Which biaxial strain in the (001) plane gives Li2PtH6 (Fm-3m) a minimum direct gap of 4.219 eV, within 0.005 eV? We address this with PBEsol calculations in Quantum ESPRESSO. Calculations are available only at 0, +1.2, +2.4 and +3.6 %.

The first run, at 0 %, gives 4.289 eV.

The first run used a setting at one end of the range and gave a value that is too high. Only settings on one side remain. The next run therefore uses +2.4 %, which gives 4.220 eV. This is within the tolerance, so no further run is needed.